## Which of the crystals that contain platinum has the bulk modulus we want

Finding which of the 13 crystals that contain platinum has a bulk modulus of 228.80 GPa, within 4.00 GPa, meant calculating the candidates one after the other, which I did with PBEsol in the unnamed code.

For each candidate, the formation energy is known from earlier calculations. Here they are:

```
candidate    structure  formation energy (eV/atom)
CoPtF6             R-3                      -1.499
Zn3AgPt4        I4/mmm                      -0.395
NiPt3As8           R-3                      -0.473
Al2CuPt         P4/mmm                      -0.612
Al3GaPt2         Pn-3m                      -0.808
FeNi6Pt         P4/mmm                      -0.065
MnFe2Pt5        I4/mmm                      -0.183
NbPt2Mo5         P-4m2                      -0.181
Ti4Ni3PtGe4      P-43m                      -0.768
Al5Ni2PtRu2     P4/mmm                      -0.722
NiPtSiGe        Pmn2_1                      -0.543
NiPtGe            Pmmn                      -0.305
Ta2Al3Pt      P6_3/mmc                      -0.623
```

In earlier results for crystals that contain platinum, the ones with a higher formation energy mostly have a higher bulk modulus too, so I picked candidates with that in mind.

My first choice was NiPtGe, and its bulk modulus turned out to be 198.82 GPa. This was too low, which called for a higher formation energy. I chose FeNi6Pt at -0.065 eV/atom, and the result was 232.23 GPa. This is therefore the crystal the search was meant to find, reached after two runs.